The pressure is varied until the basal-plane lattice thermal conductivity at 300 K of Al2TeSe4 (I4/m) equals 4.39 W/(m K) to within 0.04 W/(m K). Each run is a calculation with r2SCAN in VASP. Runs can be carried out at 0, 0.5, 1 and 1.5 GPa only.

A first calculation is carried out at 0 GPa. It gives 3.85 W/(m K).
At the extreme setting used first, the computed value is too low. The remaining settings lie on a single side, and 0.5 GPa is taken next. It gives 4.14 W/(m K).
Fitting a straight line to the two most recent runs gives an estimate of about 0.93 GPa. The nearest setting that can be used is 1 GPa, where the result is 4.41 W/(m K).
The target is met at 1 GPa, where the value is 4.41 W/(m K). This concludes the search after three runs.